Problem: determine the biaxial strain in the (010) plane that gives Ga2In2SbP3 (Cm) a mean nearest-neighbour distance of 2.4969 Å ± 0.0020 Å. Method: GFN1-xTB, as run in tblite. The setting can take only the values -1.5, 0, +1.5 and +3 %, and each run uses one of these.

The first run, at 0 %, gives 2.4805 Å. The current value is too low, and stretching a crystal usually moves its atoms apart. Accordingly, +1.5 % is chosen next. It gives 2.4958 Å. This meets the target of 2.4969 Å within the tolerance. The search is complete.